The task: find the biaxial strain in the (0001) plane at which Zn2SiSnO6 (R3) has a band gap of 2.803 eV, within 0.030 eV. We use PW91 in VASP for each run. The geometry of each crystal was relaxed earlier, using r2SCAN. Keep the available settings in mind. They are -2.4, -1.2, 0, +1.2 and +2.4 %, and nothing in between.

The first run, at 0 %, gives 2.495 eV. This is below the target. One point alone shows no direction, so we add a run at +1.2 %. It gives 2.312 eV. From the last two runs, a linear estimate puts the target at about -2.0 %. We take -2.4 %, the closest available. It gives 2.807 eV. The search ends here, after three runs, since this result meets the target within the tolerance.